This search seeks the biaxial strain in the (11-20) plane for which LiNbO3 (R-3c) has a volume per atom of 10.80 Å³, with a tolerance of 0.02 Å³. Each run is a PBE calculation performed in SIESTA 5.4.2. Within this study, a crystal can be evaluated at -3, -2, -1 and 0 % only.

The initial setting is 0 %. This gives 10.95 Å³. The result up to this point is too high. Given that stretching a crystal usually gives it more volume, the setting −1 % is examined next. It gives 10.79 Å³. The result lies within the tolerance, so the search is concluded.